Goal: find which of 8 crystals of space group P-43m has a Debye temperature of 352.28 K, within 5.00 K. We calculate the Debye temperature one candidate at a time with PBEsol+D3(BJ) in SIESTA 5.4.2. The mean nearest-neighbour distances of the candidates come from earlier calculations and are listed below.

```
candidate  mean nearest-neighbour distance (Å)
Zn4SeS3                                  2.337
GaIn3P4                                  2.437
Cs4SeS4                                  2.876
Na5Li3Te4                                2.950
MgCd3S4                                  2.467
Zn4Te3Se                                 2.530
Mg3CdS4                                  2.451
In3BP4                                   2.226
```

The choice follows a trend from earlier results: in crystals of space group P-43m, the mean nearest-neighbour distance and Debye temperature mostly move in opposite directions, so a larger mean nearest-neighbour distance points to a lower Debye temperature. We start with Na5Li3Te4 and get 209.05 K. Since the value is too low, we try Mg3CdS4, which has a smaller mean nearest-neighbour distance (2.451 Å). Result: 278.81 K. Below target, so a smaller mean nearest-neighbour distance is next: In3BP4 (2.226 Å) gives 353.36 K. That matches 352.28 K, and the search ends with this crystal after three runs.